Which strain along [001] under uniaxial stress brings the transverse strain of Si4GeC3 (Cm) to 0.159 %, within 0.040 %? The answer is sought with PET-OMAD-S in UPET. Calculations are available only at the following settings: -2, -1, +1 and +2 %.

The search begins at +2 %, with a result of -0.389 %. The value so far is too low. Since a crystal that is stretched in one direction usually shrinks across it, the next run moves to +1 %, which gives -0.210 %. The last two runs, joined by a straight line, point to about -1.1 %. The run at -1 %, the nearest setting, gives 0.182 %. The search is complete, since the result now meets the target of 0.159 % within the tolerance. It used three runs.